Among 11 crystals of space group P3m1 that contain carbon, the aim was to find one whose density is 6.25 g/cm³, give or take 0.30 g/cm³. Each candidate was calculated in turn with PET-MAD-S 1.6, using UPET 0.3.1.

The mean atomic mass of every candidate is already known and is listed below.

```
candidate  mean atomic mass (u)
Sn5PbC6                   72.73
TaWC2                     97.20
Si5PbC6                   34.97
GeSnC                     67.78
HfTiCN                    63.09
TiSi7C8                   21.28
Nb2Mo2CN3                 53.97
VWSi2C4                   42.37
Ti2MoCN2                  38.62
TiTaWC3                   74.78
Ge5PbC6                   53.53
```

Among crystals of space group P3m1 that contain carbon, a higher mean atomic mass usually goes with a higher density, at least in earlier results. That steered which candidates I picked.

Sn5PbC6 was calculated first and gave a density of 7.34 g/cm³. That is too high, so the next candidate had a lower mean atomic mass: HfTiCN, at 63.09 u. It gave 9.56 g/cm³. So HfTiCN broke the rule of thumb by moving away from the target, and the mean atomic mass isn't all that matters. The search carries on from here. Since the result is above the target, I picked Ti2MoCN2, whose mean atomic mass is lower, at 38.62 u. It came out at 6.47 g/cm³. This crystal fits the target, so no further candidates needed checking.